Selecting from crystals of space group I-42d by band gap

Which of 12 crystals of space group I-42d has a band gap of 2.81 eV, to within 0.10 eV? We calculate the band gap with r2SCAN+D3(BJ) in VASP, one candidate at a time. Before these calculations, the structures were relaxed with a different method, PBEsol. For every candidate the mean atomic mass is known beforehand, and we list it below.

```
candidate  mean atomic mass (u)
SnS2                         61
ZnGeAs2                      72
CdCN2                        38
GaAgSe2                      84
GeSe2                        77
GaCuSe2                      73
LiGaS2                       35
NaGaS2                       39
ZnGeP2                       50
CaGeN2                       35
GeS2                         46
AgGaS2                       60
```

We let earlier results for crystals of space group I-42d guide the choice. In those, a higher mean atomic mass mostly came with a smaller band gap.

Our first candidate, SnS2, has a band gap of 2.26 eV.

The result is below the target. We therefore try ZnGeP2, with a lower mean atomic mass of 50 u, and obtain 1.41 eV.

For ZnGeP2, the result went the wrong way despite the rule of thumb. Clearly the mean atomic mass does not decide everything, and the search goes on. We fall short of the target, so the next candidate is LiGaS2, with a lower mean atomic mass of 35 u. Its result is 3.53 eV.

A straight line through the last two results puts the target at a mean atomic mass of about 40 u. Among the crystals left, NaGaS2 comes nearest, with 39 u, and it gives 3.19 eV.

Joining the last two results by a straight line, we expect the target at a mean atomic mass near 43 u. The closest remaining candidate is GeS2 (46 u), which gives 2.83 eV.

This value is within the tolerance, so this crystal is the one we wanted.